I tried to determine the share of Hf replaced by Zr at which HfS2 (CdI2 type) reaches a volume per atom of 23.11 Å³, allowing a deviation of 0.03 Å³. All runs were done with HSE06+D3 in VASP 6.6.1. My calculations are limited to the settings 0, 25, 50, 75 and 100 %.

For a starting point I chose 50 %. This gave 22.99 Å³. With the value too low and only one point so far, I needed a second run to see the trend. At 25 % I got 22.86 Å³.

I drew a straight line through my last two results, which crosses the target near 73 %. The nearest setting available was 75 %, giving 23.11 Å³. So the answer is 75 %, where the value is 23.11 Å³. This took three runs.